Which strain along [100] under uniaxial stress brings the transverse strain of AlGaPN (Pmm2) to −0.24 %, within 0.03 %? MACE-MPA-0 calculations in MACE give the answer. The only available settings are -1, -0.5, +0.5 and +1 %.

A first run at −1 % yields 0.30 %.

The current result is too high. This points to −0.5 %, because a crystal that is stretched in one direction usually shrinks across it, and the run at −0.5 % gives 0.15 %.

The linear estimate from the last two runs is about +0.80 %, so the next run is at +1 %, the nearest setting: −0.31 %.

The target lies between the results at −0.5 % and +1 %, so the next run is at +0.5 %, between them: −0.15 %.

Between the neighbouring settings +0.5 % and +1 % the result crosses the target −0.24 %, yet both miss the tolerance. +1 % is the closest, at −0.31 %, and a straight line between the two results meets the target at roughly +0.78 %.